### Screening crystals that contain bismuth by formation energy

The formation energy should be −1.2126 eV/atom, within 0.0500 eV/atom. Candidates: 11 crystals that contain bismuth, calculated in turn with PBEsol in VASP. The table lists the volume per atom of each candidate, taken from earlier calculations.

| candidate | volume per atom (Å³) |
|---|---|
| LiMgBi (P4/nmm) | 22.66 |
| BiFeO3 (P4mm) | 13.09 |
| CdBi2O6 (Pmn2_1) | 14.30 |
| SnBiSbSe4 (I-4m2) | 27.93 |
| InTl2Bi3 (P-3m1) | 29.39 |
| BaBiAsO6 (P312) | 15.44 |
| LuInRh2Bi (I4mm) | 22.54 |
| Al12BiSb2As3P6 (P1) | 23.22 |
| Cs2HgBiCl6 (P4/mmm) | 33.22 |
| InBi (P4/nmm) | 29.29 |
| Bi2SO2 (I4/mmm) | 17.37 |

Earlier results for crystals that contain bismuth show that those with a larger volume per atom mostly have a higher formation energy. This guides the choice of the next candidate.

First candidate: InTl2Bi3, formation energy 0.0383 eV/atom.

The result is too high. Moving to a smaller volume per atom, CdBi2O6 at 14.30 Å³ gives −0.8615 eV/atom.

Too high, so a crystal with a smaller volume per atom is next: BiFeO3 (volume per atom 13.09 Å³). It gives −1.2312 eV/atom.

This crystal matches the target within the tolerance, which ends the search after three runs.